Which of 11 silicon vacancies in crystals that contain tin has a defect formation energy of 2.941 eV, to within 0.100 eV? The defect formation energy is calculated for one candidate at a time, with PET-MAD-S 1.6 in UPET 0.3.1. The following table gives the outward shift of the neighbours for each candidate, as found in earlier calculations.

| candidate | crystal structure | defect | mean outward shift of neighbours (Å) |
|---|---|---|---|
| Si7Sn | Pm | Si vacancy (site 2 of 7), −1% biaxial strain in the (001) plane, cell of 31 atoms | -0.6 |
| Si6SnC | R3m | Si vacancy (next to 3 Si and 1 Sn), cell of 31 atoms | -0.3 |
| Si4GeSn2C5 | P3m1 | Si vacancy (site 1 of 4), cell of 35 atoms | 0.0 |
| Si6GeSnC6 | R3m | Si vacancy (site 3 of 6), cell of 41 atoms | 0.4 |
| Si4Ge3Sn | Pmm2 | Si vacancy (site 3 of 4), cell of 31 atoms | -0.2 |
| Si5Ge6Sn | Pm | Si vacancy (site 2 of 5), cell of 23 atoms | -0.2 |
| Si2Ge3Sn | I-4m2 | Si vacancy, +1% biaxial strain in the (001) plane, cell of 53 atoms | -0.3 |
| Si7Sn5 | Cm | Si vacancy (site 5 of 7), cell of 23 atoms | -0.2 |
| Si11Sn | Cm | Si vacancy (site 3 of 11), cell of 23 atoms | 0.2 |
| SiGe3Sn4 | P3m1 | Si vacancy, cell of 31 atoms | -0.5 |
| SiGe2Sn | P-4m2 | Si vacancy, cell of 31 atoms | -0.3 |

To guide the choice, we rely on earlier results for silicon vacancies in crystals that contain tin: where the outward shift of the neighbours is larger, the defect formation energy is mostly higher as well.

For the Si vacancy in Si4GeSn2C5, the first candidate, the calculated defect formation energy is -0.191 eV. Since the value is too low, we try the Si vacancy in Si6GeSnC6, whose outward shift of the neighbours is larger at 0.4 Å. The result is 7.204 eV. The last two results, joined by a straight line, point to an outward shift of the neighbours near 0.2 Å. We therefore try the Si vacancy in Si11Sn (0.2 Å), the nearest remaining candidate, and obtain 2.914 eV. This is the crystal we were looking for, so the search stops here.